The task: find which of 9 point defects in crystals that contain bromine reaches a maximum gap near the Fermi level of 0.58 eV, within 0.07 eV, calculating one candidate at a time with PBE+D3(BJ) in the unnamed plane-wave code.

Known values of change in volume per atom from earlier calculations:

| candidate | crystal structure | defect | change in volume (%) |
|---|---|---|---|
| Te6Br2O11 | Cmcm | Bi-doped, cell of 38 atoms | 1.162 |
| Ti2BrN2Cl | Pmm2 | S-doped, cell of 24 atoms | −0.924 |
| MoTe4Br | P-1 | Sb-doped, cell of 24 atoms | −1.233 |
| Al2PBrCl2 | P2/m | Ti-doped, cell of 24 atoms | 0.327 |
| ZrHfBr8 | P2 | Se-doped, cell of 40 atoms | −0.115 |
| Cd2BrCl3 | P3m1 | S-doped, cell of 24 atoms | −1.100 |
| VBrCl | Cm | S-doped, cell of 36 atoms | −1.164 |
| NaLiNb2Br12 | Pc | S-doped, cell of 32 atoms | 0.338 |
| Ir2Br3Cl3 | Pm | S-doped, cell of 32 atoms | −0.373 |

The choice is guided by earlier results for point defects in crystals that contain bromine: where the change in volume per atom is larger, the maximum gap near the Fermi level is mostly larger as well.

1. The first candidate is S-doped NaLiNb2Br12, with a maximum gap near the Fermi level of 1.04 eV.
2. This is more than the target, which points toward a smaller change in volume per atom. Se-doped ZrHfBr8, with −0.115 %, gives 1.68 eV.
3. Se-doped ZrHfBr8 does not follow the rule of thumb: its result is further from the target. Other factors besides the change in volume per atom play a part, and the search continues. Because the last result is too high, S-doped VBrCl was taken next, as its change in volume per atom of −1.164 % is smaller, and the calculation gives 1.00 eV.
4. The value is too high, so Sb-doped MoTe4Br is tried next for its smaller change in volume per atom of −1.233 %. It gives 0.51 eV.

That meets the target of 0.58 eV, and the search stops after four runs.